### Searching among crystals of space group P3m1 that contain arsenic for a target Debye temperature

Which of 10 crystals of space group P3m1 that contain arsenic has a Debye temperature of 259.78 K, within 4.00 K? The Debye temperature is calculated for one candidate at a time, with GFN1-xTB in tblite. The table below lists the candidates together with their mean atomic mass, which is already known.

```
candidate    mean atomic mass (u)
Ga3InAsP3                   61.48
GaInAsP3                    58.73
Al4As3P                     45.46
Al8As7P                     48.21
Ga3AsP2                     57.67
Ga3InAsN3                   55.12
Al3Ga3SbAs5                 65.54
Ga2AsP                      61.34
Al3Ga3As5P                  57.97
Al3AsP2                     36.30
```

In earlier results for crystals of space group P3m1 that contain arsenic, the mean atomic mass and the Debye temperature mostly move in opposite directions: a higher mean atomic mass goes with a lower Debye temperature. This is used to select the next candidate.

The search opens with Al4As3P. Its Debye temperature is 350.50 K. The value is above the target, which points to a higher mean atomic mass. Accordingly, Ga2AsP (mean atomic mass 61.34 u) is calculated and gives 320.83 K. Too high. We move to a higher mean atomic mass and take Al3Ga3SbAs5, whose mean atomic mass is 65.54 u. The result is 261.72 K. The result falls within the tolerance, and the search among the crystals stops here after three runs.